Adjusting biaxial strain in the (001) plane to reach a given effective hole mass in AlCl3 (C2/m)

For AlCl3 (C2/m), the biaxial strain in the (001) plane giving an effective hole mass of 1.57 mₑ, within 0.01 mₑ, is located through LDA calculations in GPAW. Before the calculations, each structure was relaxed with PBE+D3(BJ). Runs are possible only at -2.4, -1.2, 0, +1.2 and +2.4 %.

Run 1 is at 0 %: 1.52 mₑ.

The value is below target. To find the direction, the next run is at -2.4 %: 1.48 mₑ.

From a straight line through the last two points, the target lies near +3.0 %. At +2.4 %, the nearest setting, the result is 1.60 mₑ.

A straight line through the last two runs reaches the target near +1.2 %. The nearest available setting, +1.2 %, gives 1.55 mₑ.

Look at +1.2 % and +2.4 %. No other setting lies between them. The target of 1.57 mₑ falls between their results. But both results miss the tolerance. So the search ends with +1.2 % as the closest, at 1.55 mₑ. Drawing a straight line between the two results gives about +1.7 %.